This section determines which share of Sn replaced by Ti brings the volume per atom of GeSn3O8 (C2/m) to 10.69 Å³ within 0.09 Å³, using MACE-MPA-0 in MACE 0.3.16. Calculations are available only at 0, 33.3, 66.7 and 100 %.

The first run, at 66.7 %, gives 10.90 Å³. The result lies above the target. To find out which way to move, a second run is made at 0 %, giving 11.80 Å³. This moved away from the target. The search therefore turns to the other side, at 100 %, which gives 10.44 Å³. The search ends without a suitable setting. The target 10.69 Å³ lies between the results for the neighbouring settings 66.7 % and 100 %, but neither falls within the tolerance. The closest is 66.7 %, with 10.90 Å³, and a straight line between the two results reaches the target at about 82 %.